The question here is at which pressure the lattice parameter c of NbBiO4 (I-4m2) reaches 11.86 Å, within 0.04 Å. We answer it with PBE calculations in Quantum ESPRESSO. The available settings are limited to 0, 5, 10, 15 and 20 GPa.

The first calculation is done at 10 GPa. It comes out at 11.67 Å. Our current value is too low, and pressure usually shortens the lattice parameters. The search therefore moves to 5 GPa, which gives 11.88 Å. This is close enough to the target, and no further runs are needed.